We search 11 crystals of three elements for a minimum direct gap of 2.023 eV, within 0.100 eV, and calculate the minimum direct gap for one candidate at a time with TPSS in VASP. The calculations use crystal structures that we relax beforehand with PBEsol.

Each candidate comes with a known mean atomic mass, listed in the table below.

```
candidate                  mean atomic mass (u)
AlCuO2 (R-3m)                              30.6
Al5GaP6 (P3m1)                             32.5
ScAlO3 (R3)                                24.0
ScGaN2 (C2/m)                              35.7
Al3Ga2P5 (Imm2)                            37.5
ScGaO3 (R32)                               32.5
AlBiO3 (cubic perovskite)                  56.8
BaAsBr (Cc)                                97.4
Zn3CdS4 (P3m1)                             54.6
Sc2GaN3 (P-3m1)                            33.6
YTaO4 (P2/c)                               55.6
```

Earlier results for crystals of three elements show that those with a higher mean atomic mass mostly have a smaller minimum direct gap. I use this to guide the choice. For the first candidate, ScAlO3, we obtain 4.715 eV. To bring the result down, we look for a crystal with a higher mean atomic mass. AlBiO3, at 56.8 u, gives 1.995 eV. This matches 2.023 eV within the tolerance, so the search ends here after two runs.